Here is the search for an elastic constant C13 of 162 GPa, within 5 GPa, among 11 crystals of two elements. The elastic constant C13 was calculated for one candidate at a time, with PET-OMAD-S+D3(BJ) in UPET. From earlier calculations, the mean nearest-neighbour distance of each candidate is as follows:

```
candidate  structure  mean nearest-neighbour distance (Å)
CdS         wurtzite                               2.4981
Sn3N4         P6_3/m                               2.0211
MgCl2      CdI2 type                               2.4793
CdTe        wurtzite                               2.7763
TiO2        P4_2/mnm                               1.9352
SnO2          rutile                               2.0537
ZrO2        P4_2/nmc                               2.0689
ZnO         wurtzite                               1.9587
SnO2        P4_2/mnm                               2.0536
HfO2        P4_2/nmc                               2.0502
GeO2          rutile                               1.8786
```

Within crystals of two elements, earlier results point to a lower elastic constant C13 for those with a larger mean nearest-neighbour distance in most cases, so I used that as a guide.

I started with CdTe, which came out at 32 GPa.

The value falls short, which calls for a smaller mean nearest-neighbour distance. ZrO2, with 2.0689 Å, gave 67 GPa.

Being below the target, this pointed towards a smaller mean nearest-neighbour distance, so I took GeO2 next, with a mean nearest-neighbour distance of 1.8786 Å, and got 166 GPa.

This crystal fits the target, so no further candidates needed checking.